The question is at which pressure the Poisson's ratio of MgSe (rock salt) reaches 0.245, within 0.001. We answer it with PBEsol calculations in Quantum ESPRESSO 7.5. Keep in mind that calculations are possible at 0, 1.5, 3, 4.5 and 6 GPa and at no other settings.

At 0 GPa, the first calculation gives 0.222. We started at the edge of the range of settings, and the value obtained there falls short of the target. This leaves only one side open. The second step therefore takes 1.5 GPa, and the calculation returns 0.229. The last two runs, joined by a straight line, point to roughly 4.9 GPa. At 4.5 GPa, the nearest setting available, the result is 0.240. From a linear estimate through the two most recent runs, the target should lie at about 5.9 GPa. The next run is at 6 GPa, the nearest available setting, and gives 0.245. The result is within the tolerance, which completes the search. In total we made four runs.

The following table summarises the runs in the sequence in which they were performed.

| pressure (GPa) | Poisson's ratio |
|---|---|
| 0 | 0.222 |
| 1.5 | 0.229 |
| 4.5 | 0.240 |
| 6 | 0.245 |